# Search for a target formation energy in a set of crystals that contain zinc

The aim is to find, among 12 crystals that contain zinc, a crystal whose formation energy is -1.464 eV/atom to within 0.060 eV/atom. Candidates are calculated one after another using r2SCAN in the unnamed code.

The mean nearest-neighbour distance of each candidate is known from earlier calculations and is listed below.

| candidate | structure | mean nearest-neighbour distance (Å) |
|---|---|---|
| ZnCd2O3 | Cmc2_1 | 2.04 |
| ZnSe | P6_3mc | 2.45 |
| ZnSiSbAs | I2_12_12_1 | 2.47 |
| ZnBeTeSe | Ima2 | 2.37 |
| Zn2CdO3 | Cmc2_1 | 2.01 |
| Zn6SeS5 | P31m | 2.34 |
| ZnSe | NiAs type | 2.67 |
| MgZnO2 | R3m | 1.97 |
| ZnSnSbP | Cc | 2.49 |
| ZnSiSb2 | I-42d | 2.60 |
| ZnSnSb2 | I-42d | 2.69 |
| Zn2Ge3 | C2/m | 2.62 |

The selection is guided by a trend seen in earlier results for crystals that contain zinc: those with a larger mean nearest-neighbour distance tend to have a higher formation energy.

The first candidate is ZnSiSbAs, with a formation energy of -0.117 eV/atom.

The value lies above the target. Moving to a smaller mean nearest-neighbour distance, the next choice is Zn2CdO3 (mean nearest-neighbour distance: 2.01 Å), with the result -1.482 eV/atom.

With this result inside the tolerance, the crystal is identified and the search stops.